Finding a target band gap among crystals of four elements

Among 8 crystals of four elements, I searched for the one whose band gap is 3.69 eV, with a tolerance of 0.10 eV. I calculated the band gap for each candidate in turn using PBE in GPAW. The table below lists the formation energy of each candidate, taken from earlier calculations.

| candidate | formation energy (eV/atom) |
|---|---|
| LaFeSO2 (P4/mmm) | -1.68 |
| BaSr3Zr4O12 (Pm) | -3.29 |
| V2GaAg4Si (R-3m) | 0.33 |
| NaLaHf2O6 (Amm2) | -3.19 |
| LuInSi2O7 (C2) | -2.65 |
| Mg4AuBi2Sb3 (Pm) | -0.11 |
| CsKPdBr4 (Pmmm) | -1.29 |
| Mg2Zn2TeSe3 (P3m1) | -0.85 |

My choice was guided by a trend in earlier results for crystals of four elements: those with a higher formation energy mostly have a smaller band gap.

The first candidate I calculated was V2GaAg4Si, and its band gap came out as 0.00 eV.

Since the result was below the target, I moved to a lower formation energy and tried LuInSi2O7 (-2.65 eV/atom), which gave 3.37 eV.

I drew a straight line through my last two results, which reaches the target at a formation energy of roughly -2.93 eV/atom. I therefore chose NaLaHf2O6, whose formation energy is -3.19 eV/atom, and got 3.73 eV.

That meets the target of 3.69 eV within the tolerance, so this is the crystal I wanted, found after three runs.